# Search among crystals of space group C2 that contain arsenic for a given volume per atom

Among 10 crystals of space group C2 that contain arsenic, one with a volume per atom of 24.339 Å³, within 0.300 Å³, is sought. The volume per atom is obtained with r2SCAN in VASP 6.6.1, one candidate per run. Known values of mean atomic mass for all candidates are listed here.

```json
[
  {"candidate": "CuAsN2", "mean atomic mass (u)": 42},
  {"candidate": "Zn2Ge2AsP3", "mean atomic mass (u)": 55},
  {"candidate": "Zn4Ge2SnPbAs8", "mean atomic mass (u)": 83},
  {"candidate": "In7As2P5", "mean atomic mass (u)": 79},
  {"candidate": "ZnSiSbAs", "mean atomic mass (u)": 73},
  {"candidate": "Ga5As2P3", "mean atomic mass (u)": 59},
  {"candidate": "Zn2Sn2SbAs3", "mean atomic mass (u)": 89},
  {"candidate": "Cd2Ge2Bi2AsP", "mean atomic mass (u)": 112},
  {"candidate": "In5As3P2", "mean atomic mass (u)": 86},
  {"candidate": "AlGaInSbAs2", "mean atomic mass (u)": 81}
]
```

To steer the search, the trend from earlier results for crystals of space group C2 that contain arsenic is used. Where the mean atomic mass is higher, the volume per atom is mostly larger as well.

The first calculation, for In7As2P5, yields a volume per atom of 26.495 Å³. Above target. Next is ZnSiSbAs, chosen for its lower mean atomic mass (73 u), with the result 24.377 Å³. This crystal meets the target, which ends the search.